This search uses rSCAN in VASP 6.6.1 to find the pressure at which SrHfO3 (cubic perovskite) reaches a minimum optical phonon frequency of 48 cm⁻¹ within 1 cm⁻¹. Only a fixed set of settings is available for the runs, namely 0, 2, 4 and 8 GPa.

A first run at 0 GPa returns 41 cm⁻¹. With the starting setting at one extreme and its result too low, the remaining options all lay in one direction. Following that direction, 4 GPa was run next and gave 55 cm⁻¹. Drawing a straight line through the last two results, we expect the target near 2.0 GPa. We take the closest setting we can, 2 GPa, and get 48 cm⁻¹. This meets the target within the tolerance, and the search stops here. All together, three runs were made.